For Ge3SnSe2S2 (Pm), a mean nearest-neighbour distance of 2.86 Å is wanted, with a tolerance of 0.01 Å. The share of Ge replaced by Pb is changed from run to run, and the mean nearest-neighbour distance is calculated each time with PBEsol in GPAW 26.7.0. For this question, the settings at which runs can be carried out are 0, 33.3, 66.7 and 100 %, and no others.

To begin with, a calculation is made at 0 %. It gives 2.60 Å. A value that is too low was found at the first setting, which lies at the edge of the available range. All remaining candidates are on one side of it. 66.7 % is therefore chosen, and the result is 2.68 Å.

The value has moved towards the target, but not far enough. So the setting is moved further in the same direction, to 100 %, where 2.86 Å is obtained. The difference from the target, 2.86 Å, is now within the tolerance, so the search can be ended.